## Tuning the uniaxial stress of AlN (P6_3/mmc) by strain along [0001] under uniaxial stress

The task is to find the strain along [0001] under uniaxial stress at which AlN (P6_3/mmc) has a uniaxial stress of -2.60 GPa, to within 0.60 GPa. The calculations use MACE-MPA-0+D3(BJ) in MACE. The calculations can be set up for the following settings and no others: -2.4, -1.2, +1.2 and +2.4 %.

At +2.4 %, the first calculation yields 5.02 GPa. So far the result is too high. We know that more stretching needs more tensile stress. This points to +1.2 % as the next setting, which gives 2.64 GPa. A straight line through the last two runs reaches the target at about -1.4 %. The nearest available setting is -1.2 %, which gives -2.89 GPa. This falls within the tolerance. The search is complete after three runs.

The following table summarizes every run in the order in which it was performed.

```
strain (%),uniaxial stress (GPa)
2.4,5.02
1.2,2.64
-1.2,-2.89
```